# Search among crystals that contain magnesium for a given transverse speed of sound

Which of 13 crystals that contain magnesium has a transverse speed of sound of 2.27 km/s, within 0.05 km/s? We calculate the transverse speed of sound for one candidate at a time with MACE-MPA-0 in MACE. For all candidates, the mean atomic mass is known in advance:

```
candidate,structure,mean atomic mass (u)
Mg2AlCuTe4,I-42m,81.19
MgCdS2,P-3m1,50.21
MgCdSeS,P3m1,61.94
Mg2CdPb,Pmm2,92.05
Mg6TeSe3S2,Pm,47.87
MgCd4O5,R-3m,55.39
MgZn5TeS5,P3m1,53.26
MgMnSe2,R3m,59.30
Mg7Mn,Fm-3m,28.13
Mg4Ni3,C2/m,39.04
MgZnCd2Te3Se,P1,97.03
Sr3CaMg8,P3m1,41.45
Ca5MgSe6,Cm,58.21
```

Earlier results for crystals that contain magnesium show that those with a higher mean atomic mass mostly have a lower transverse speed of sound. This guides the choice. The first candidate is Mg6TeSe3S2. Its transverse speed of sound comes out as 2.40 km/s. Too high. We pick a candidate with a higher mean atomic mass, MgZn5TeS5 (53.26 u). The result is 2.21 km/s. A straight line through the last two results puts the target at a mean atomic mass of about 51.56 u. Among those left, MgCdS2 comes nearest (50.21 u). It gives 2.28 km/s. The search is complete. This is the crystal it was looking for.